The task in this entry is to find, among 12 crystals of space group Immm that contain nitrogen, one whose volume per atom is 14.102 Å³ within 0.200 Å³. Each candidate is calculated separately with PET-OMAD-S in UPET 0.3.1.

For every candidate I already have the mean atomic mass, as the following table shows.

| candidate | mean atomic mass (u) |
|---|---|
| InBi2N3 | 95.8 |
| ZrHf4N5 | 87.5 |
| TaNb2CN2 | 67.8 |
| Sc3In2N5 | 43.5 |
| Sc2InN3 | 41.1 |
| ScHf2N3 | 74.0 |
| Ti2Nb3CN4 | 44.2 |
| Sc4AlN5 | 27.7 |
| Hf2Ti3N5 | 57.1 |
| Al2InN3 | 35.1 |
| Hf3GaN2 | 105.5 |
| Sc2TiN3 | 30.0 |

In earlier results for crystals of space group Immm that contain nitrogen, crystals with a higher mean atomic mass mostly had a larger volume per atom. I rely on this when picking the next candidate.

Beginning with Hf2Ti3N5, I get 10.208 Å³.

Too low. I therefore pick Hf3GaN2, whose mean atomic mass is higher at 105.5 u, and obtain 14.073 Å³.

The result 14.073 Å³ for Hf3GaN2 lies close enough to 14.102 Å³, and I stop here, having made two runs.